Worked example: choosing from crystals that contain sulfur by volume per atom

Among 13 crystals that contain sulfur, which one has a volume per atom equal to 30.058 Å³, to within 0.300 Å³? We answer this by calculating the volume per atom of candidates in turn, using PET-OMat-S+D3(BJ) in UPET.

For every candidate the mean atomic mass is known beforehand, as listed here.

| candidate | structure | mean atomic mass (u) |
|---|---|---|
| Zn5Te2S3 | C2 | 67.8 |
| FeSeS | P2/m | 55.6 |
| Bi4TeSe2S3 | Cm | 121.8 |
| Zn5TeS4 | I-4m2 | 58.3 |
| Ga2In2TeSeS2 | P31m | 80.0 |
| W2Se3S | P-3m1 | 106.1 |
| Zn3Hg3Te5S | P3m1 | 122.3 |
| Ga3InS6 | P1 | 51.6 |
| Bi2TeS2 | R-3m | 121.9 |
| Sb2S2IBr | Pmn2_1 | 85.7 |
| Cu2ZnSnS4 | I-42m | 54.9 |
| Zn3CdS4 | P3m1 | 54.6 |
| PtSnSe2S2 | C2/m | 89.3 |

Previous results for crystals that contain sulfur suggest that a higher mean atomic mass generally accompanies a larger volume per atom. The choice of candidate is guided by this.

We begin with Sb2S2IBr, and its volume per atom is found to be 27.498 Å³.

Too low, so a higher mean atomic mass is wanted. We take W2Se3S (106.1 u), which yields 19.355 Å³.

This result for W2Se3S runs against the rule of thumb, showing that other things besides the mean atomic mass matter. The search continues. To bring the value up, we move to Zn3Hg3Te5S, whose mean atomic mass of 122.3 u is higher. Its result is 30.064 Å³.

This crystal is therefore the one we wanted, found after three runs.